We calculate the volume per atom of 12 crystals of four elements one after the other with PET-MAD-S 1.6 in UPET, until a value lies within 0.600 Å³ of 21.559 Å³. The following table gives the known mean atomic mass of every candidate.

```
candidate	mean atomic mass (u)
SiGeSeS3 (P1)	46.0
ScAlSb2O6 (R3m)	41.1
GaInB2Sb4 (Cm)	86.7
Li4ScNbN4 (P2/m)	22.2
MgZn5Se3S3 (P3m1)	57.0
Ca12AsP3N4 (Pm)	35.2
Na2LiBr2Cl (P3m1)	41.4
BaNa4S2Br2 (P4/mmm)	50.4
LiMgAuSn (F-43m)	86.7
CrW2MoO12 (Amm2)	44.2
ScAl2InN4 (R3m)	33.7
Zr3HfMo2N6 (P-3m1)	60.7
```

Among crystals of four elements, a higher mean atomic mass has mostly gone with a larger volume per atom in earlier results, and the search uses this as a guide. Candidate 1, Li4ScNbN4, yields 9.492 Å³. Below target, so the search moves to MgZn5Se3S3, with a higher mean atomic mass (57.0 u), and obtains 21.676 Å³. This is the crystal the search was looking for.